At which pressure does the lattice parameter c of Ni3PdGe4 (Pm) come to 5.961 Å, within 0.006 Å? To answer this, PET-OMat-S calculations are run in UPET 0.3.1 at several settings. Only the settings 0, 1.5, 3, 4.5 and 6 GPa can be computed.

The search starts at 0 GPa, where the result is 5.976 Å.
A result that is too high can be corrected with a known relation, namely that pressure usually shortens the lattice parameters. Following it, the search continues at 1.5 GPa, which gives 5.948 Å.
At this point the search stops with no match. The results for 0 GPa and 1.5 GPa enclose the target of 5.961 Å, but both lie outside the tolerance, and no setting exists between them. The closest result belongs to 1.5 GPa, which gives 5.948 Å. A straight line through the two results meets the target at about 0.8 GPa.